### Search among films that contain indium for a target surface energy

This search covers 14 films that contain indium. It looks for a surface energy of 1.46 J/m², within 0.04 J/m². Each run is a PET-MAD-S 1.6 calculation in UPET 0.3.1 for a single candidate. Earlier calculations give the mean nearest-neighbour distance for every candidate. The table lists them.

```
candidate         crystal structure    film  mean nearest-neighbour distance (Å)
Al2InAs3(100)                 I-4m2   8.2 Å                                 2.47
InN(11-20)                 wurtzite   8.8 Å                                 2.11
InSe(010)                      Pnnm  22.2 Å                                 2.67
InAs(10-10)                wurtzite   7.4 Å                                 2.59
In2CdSe4(101)                 I-42m   5.3 Å                                 2.51
AlGaIn2As3P(010)                 Cm   8.2 Å                                 2.44
Ga2InN3(10-10)                P-3m1  10.7 Å                                 1.94
InBSbN(11-20)                   R3m   5.4 Å                                 1.82
AlInCu(110)                    Fmmm   4.4 Å                                 2.57
InAg3(111)               Cu3Au type   4.8 Å                                 2.96
In2Bi(11-20)                  P-6m2   5.4 Å                                 3.21
InCuO2(11-20)              P6_3/mmc   8.4 Å                                 1.90
AlGaInAs3(010)                 Imm2   8.3 Å                                 2.48
AlGaIn2N4(11-20)                R3m   8.3 Å                                 1.96
```

Earlier results for films that contain indium show a trend. Those with a larger mean nearest-neighbour distance mostly have a lower surface energy. This guides the choice of candidates.

1. AlInCu(110) is calculated first. It gives 0.90 J/m².
2. Since the value is too low, Ga2InN3(10-10) follows. Its mean nearest-neighbour distance of 1.94 Å is smaller. The calculation gives 1.60 J/m².
3. The target should lie near a mean nearest-neighbour distance of 2.07 Å, by a straight line through the last two results. InN(11-20) has 2.11 Å, the nearest value left. The calculation gives 1.49 J/m².

Its value meets the target of 1.46 J/m² within the tolerance. The search stops with this crystal.